Picking one of the crystals that contain hafnium by its volume per atom

Question: which of these 9 crystals that contain hafnium reaches a volume per atom of 17.230 Å³, within 0.300 Å³? We answer it with PBEsol in SIESTA 5.4.2, one candidate per run. The mean atomic mass of each candidate is already known. It is listed below.

| candidate | mean atomic mass (u) |
|---|---|
| Hf2Ti3N5 (C2/m) | 57.1 |
| Zr2HfTiO8 (P1) | 44.7 |
| Hf2NiPtSi4 (Pm) | 90.4 |
| Hf3SnO8 (P4/mmm) | 65.2 |
| Hf6Ta (I4/mmm) | 178.8 |
| Hf2Ti3N5 (I4/mmm) | 57.1 |
| HfGe5N8 (I-4) | 46.7 |
| BaZrHfPbO6 (Pmmm) | 71.0 |
| Zr4HfC2N3 (R-3m) | 60.9 |

Earlier results for crystals that contain hafnium show a pattern. Those with a higher mean atomic mass mostly have a larger volume per atom. This guides our choice.

The search begins with Hf2Ti3N5 (C2/m), which gives 10.300 Å³. The result is too low. Next comes a crystal with a higher mean atomic mass. We take Hf6Ta (178.8 u) and get 20.965 Å³. This is too high. So we pick a crystal with a lower mean atomic mass: Hf2NiPtSi4, with 90.4 u. It gives 14.618 Å³. We made three runs toward the target of 17.230 Å³. None of them found the wanted crystal. By the search rule and these results, its mean atomic mass should be between 90.4 u and 178.8 u. There is no untried candidate in this range. The closest was Hf2NiPtSi4, with 14.618 Å³.